The share of Zr replaced by Hf at which ZrN (rock salt) reaches a target Young's modulus

This section looks at the Young's modulus of ZrN (rock salt). We look for the share of Zr replaced by Hf where it equals 419.9 GPa, within 1.0 GPa. All runs use PBEsol in VASP 6.6.1. The runs are limited to 0, 25, 50, 75 and 100 %.

We begin with a run at 25 %. It gives 406.1 GPa.

This is too low. One run does not show which way to go. So we make a second run at 50 %. It gives 412.5 GPa.

The last two runs give a linear estimate of about 79 %. The nearest available setting is 75 %. It gives 420.2 GPa.

That is close enough to the target of 419.9 GPa. The search stops here.